Finding a crystal of the desired density among crystals that contain nickel

The question was which of 10 crystals that contain nickel had a density of 8.67 g/cm³, within 0.10 g/cm³. The density was calculated with PET-OMat-S in UPET 0.3.1, one candidate at a time.

The mean atomic mass of each candidate was already known and is listed in the following table.

| candidate | structure | mean atomic mass (u) |
|---|---|---|
| Nb4Co4NiRu | P4/mmm | 77 |
| Co3Ni3W2 | Amm2 | 90 |
| InNiCuPd | F-43m | 86 |
| NiCu4AgBi2 | Pm | 105 |
| NiRu2Mo | P2/m | 89 |
| Ni4WMo | C2/m | 86 |
| Fe2CoNi8Pt | Amm2 | 70 |
| NiCu | Cmmm | 61 |
| MnFeNi | I4mm | 56 |
| Zn2GaNi | P4/mmm | 65 |

In choosing among the candidates, use was made of earlier results for crystals that contain nickel: those with a higher mean atomic mass had mostly shown a higher density.

For Co3Ni3W2, the first candidate, the density was 12.79 g/cm³.

The result exceeded the target, and a candidate with a lower mean atomic mass was chosen, MnFeNi at 56 u. This gave 8.29 g/cm³.

A straight line through the last two results put the target at a mean atomic mass of about 59 u. Of the candidates left, NiCu came nearest, at 61 u, and it gave 9.02 g/cm³.

The search ended without a match. Taken together with the rule that had guided it, the results indicated that the desired crystal would have its mean atomic mass between 56 u and 61 u, yet none of the candidates still untried fell within that range. The nearest value obtained was that of NiCu, at 9.02 g/cm³.